**Searching among crystals that contain iridium for a prescribed mean nearest-neighbour distance**

Among 11 crystals that contain iridium, we look for one whose mean nearest-neighbour distance comes to 2.781 Å within 0.030 Å, calculating the mean nearest-neighbour distance with optB88-vdW in SIESTA for one candidate after another.

The candidates are listed below together with their mean atomic mass, which is known already.

| candidate | mean atomic mass (u) |
|---|---|
| IrMoO5 (Pmma) | 52.6 |
| IrPb (P6/mmm) | 199.7 |
| AlNiCuIr (R3m) | 85.4 |
| NiIrSi2 (Pmn2_1) | 76.8 |
| IrO2 (fluorite) | 74.7 |
| IrGe (Pnma) | 132.4 |
| Li2GaIr (F-43m) | 69.0 |
| PtIrW2 (Pmm2) | 188.7 |
| Al2CoIr (Heusler) | 76.3 |
| NbIr3 (Cu3Au type) | 167.4 |
| ZrIrSi (Pnma) | 103.8 |

In earlier results for crystals that contain iridium, the mean atomic mass and the mean nearest-neighbour distance have mostly risen together, so that a higher mean atomic mass points to a larger mean nearest-neighbour distance. This serves as a guide for the search.

1. Taking IrMoO5 as the first candidate, we obtain a mean nearest-neighbour distance of 1.922 Å.
2. Being too low, this points towards a higher mean atomic mass. The candidate IrPb, with a mean atomic mass of 199.7 u, gives 2.865 Å.
3. On a linear estimate from the last two results, the target corresponds to a mean atomic mass of roughly 186.6 u. The closest remaining candidate is PtIrW2, at 188.7 u, which yields 2.760 Å.

With this value inside the tolerance, the crystal in question has been found.